A target formation energy among crystals that contain scandium

Goal: a formation energy of −1.507 eV/atom (tolerance 0.090 eV/atom) among 11 crystals that contain scandium. Method: TPSS in VASP, one candidate per run.

From earlier calculations I already have the mean nearest-neighbour distance for every candidate, as shown in the following table.

\begin{tabular}{lr}
\hline
candidate & mean nearest-neighbour distance (Å) \\
\hline
Sc3InO6 (Cm) & 2.06 \\
Sc5InN6 (P-6m2) & 2.16 \\
Y2ScInN4 (Pmmm) & 2.35 \\
YScN2 (R-3m) & 2.33 \\
Sc4CN3 (Pm-3m) & 2.28 \\
ScAl3O6 (Cm) & 1.82 \\
YScTaNbO8 (P2) & 1.98 \\
Sc2AlInN4 (R3m) & 2.20 \\
ScGa3O6 (Cm) & 1.89 \\
Sc6O (P-31m) & 2.24 \\
Sc2GaInSe6 (P-6m2) & 2.65 \\
\hline
\end{tabular}

Earlier results for crystals that contain scandium show that those with a larger mean nearest-neighbour distance mostly have a higher formation energy. I use this to guide the choice.

My first calculation was for Sc6O. It gave −0.867 eV/atom. To bring the value down, I picked Sc3InO6, with a smaller mean nearest-neighbour distance (2.06 Å), and got −3.046 eV/atom. By a linear estimate from the last two results, the target corresponds to a mean nearest-neighbour distance near 2.19 Å. The closest candidate left is Sc2AlInN4, at 2.20 Å. It gave −1.208 eV/atom. From a straight line through the last two results, the target lies at a mean nearest-neighbour distance of about 2.18 Å. The run for Sc5InN6, the nearest remaining candidate at 2.16 Å, gave −1.517 eV/atom. This is the crystal the search was meant to find, and no further candidates need checking.